The question addressed here is what pressure gives SiGe2C (R3m) a volume per atom of 15.21 Å³, within 0.10 Å³. It is answered by a sequence of PBE calculations in GPAW. Calculations are available only at the following settings: 0, 3, 6, 9 and 12 GPa.

A first calculation at 0 GPa returns 16.33 Å³. So far the result is too high. It is known that pressure lowers the volume per atom. The search therefore moves to 3 GPa, which yields 15.74 Å³. Linear estimation from the two latest results suggests a setting of about 5.7 GPa. The nearest one available, 6 GPa, returns 15.15 Å³. With this result inside the tolerance, the search is complete after three runs.